Using VASP with PBEsol, a series of runs is made to locate the biaxial strain in the (110) plane at which the effective electron mass of Al5In2As7 (I-4m2) matches 0.146 mₑ to within 0.010 mₑ. The set of permitted settings is limited to -3, -1.5, 0, +1.5 and +3 %, and any run must use one of these.

At 0 %, the starting point, the result is 0.082 mₑ. Too low so far. A second run, needed to establish the direction, is made at +3 % and returns 0.063 mₑ. The step took the value away from the target, and so -1.5 %, on the other side, is tried next. It gives 0.147 mₑ. This is within tolerance of the target, so the search ends here.

For reference, the runs are summarised below in the sequence in which they were made.

| strain (%) | electron mass (mₑ) |
|---|---|
| 0 | 0.082 |
| 3 | 0.063 |
| -1.5 | 0.147 |